For GeC (R-3m), the biaxial strain in the (0001) plane is varied until the strain normal to the plane reaches 0.536 % within 0.050 %, with each run calculated by PBEsol in GPAW. At settings other than -2.4, -1.2, +1.2 and +2.4 %, no runs could be done.

Starting at -1.2 % gives a value of 0.241 %.

Up to this point the value was too low. It is known that a crystal that is stretched in a plane usually gets thinner across it, so the search moved to -2.4 % and obtained 0.522 %. The result lies close enough to 0.536 % to count as a match, and the search stopped here.